At what thickness of a film with (10-10) faces does AlAs (wurtzite) have a band gap of 1.90 eV, within 0.01 eV? This is determined by calculation, using rSCAN in GPAW. All structures were first relaxed at the r2SCAN level. For this study, calculations are possible at 3.5, 7, 10.5 and 14 Å and at no other setting.

Starting at 7 Å, the value obtained is 1.93 eV. Too high, and the direction is not yet known, so a second point was taken at 14 Å, giving 1.81 eV. The target lies between the results at 7 Å and 14 Å, so the next run was at 10.5 Å, between them. It gives 1.90 eV. The result is within tolerance of the target of 1.90 eV, and the search closes here.